This section concerns the share of Se replaced by Te needed for the lattice parameter c of Cd2SeS (P3m1) to reach 7.174 Å, within a tolerance of 0.010 Å. I ran PET-OMAD-S calculations in UPET 0.3.1 at successive settings. Calculations can be carried out only at the following settings: 0, 25, 50, 75 and 100 %.

I started the search at 50 %, which gave 7.023 Å. The result is too low, but one point cannot show the direction of change, so I added a run at 25 %. This gave 6.954 Å. The value moved away from the target. I therefore reversed direction and ran at 100 %, obtaining 7.171 Å. This is close enough to 7.174 Å to fall within the tolerance, so no further runs were needed.